We want a crystal with a defect formation energy of 2.0 eV, to within 0.2 eV, from a list of 14 cadmium vacancies. The calculations, with PBE in Quantum ESPRESSO 7.5, go one candidate at a time.

The table below gives the outward shift of the neighbours for each candidate, taken from earlier calculations.

```
candidate  crystal structure                                                defect  mean outward shift of neighbours (Å)
CdCl2                      –                   Cd vacancy, sheet, cell of 35 atoms                                 0.143
Zn2CdO3                 P3m1            Cd vacancy (site 2 of 2), cell of 35 atoms                                 0.071
ZnCdO2                  P3m1                          Cd vacancy, cell of 35 atoms                                 0.052
BaCd2Sb2               P-3m1                          Cd vacancy, cell of 29 atoms                                -0.039
Zn5Cd                  P-6m2                          Cd vacancy, cell of 23 atoms                                -0.067
CdSiN2                   R3m                          Cd vacancy, cell of 27 atoms                                -0.106
ZnCd2S3               Cmc2_1            Cd vacancy (site 2 of 2), cell of 23 atoms                                -0.060
BaAlCdSi2               P3m1                          Cd vacancy, cell of 29 atoms                                -1.069
NaCd3                  Fm-3m           Cd vacancy (next to 8 Cd), cell of 31 atoms                                -0.156
CdO                rock salt                          Cd vacancy, cell of 31 atoms                                 0.181
Li2CdGeO4             C222_1                          Cd vacancy, cell of 31 atoms                                 0.215
CsCdF3      cubic perovskite                          Cd vacancy, cell of 39 atoms                                 0.200
ZnCd3S4                P-43m                          Cd vacancy, cell of 31 atoms                                -0.085
Cd2TeSe                  R3m  Cd vacancy (next to 1 Se and 3 Te), cell of 31 atoms                                -0.244
```

In earlier results for cadmium vacancies, the outward shift of the neighbours and the defect formation energy have mostly risen together, so that a larger outward shift of the neighbours meant a higher defect formation energy. The search follows this trend.

The first candidate is the Cd vacancy in CsCdF3, whose defect formation energy comes out at 6.6 eV. The last result lies above the target, which calls for a smaller outward shift of the neighbours. The candidate the Cd vacancy in Cd2TeSe, at -0.244 Å, yields 2.5 eV. To bring the value down toward the target, we take the Cd vacancy in BaAlCdSi2, with a smaller outward shift of the neighbours of -1.069 Å. Its result is 0.2 eV. After three runs, the search comes up empty. The results point to an outward shift of the neighbours somewhere between -1.069 Å and -0.244 Å for the wanted crystal, but no remaining candidate has one there. The nearest was the Cd vacancy in Cd2TeSe, at 2.5 eV.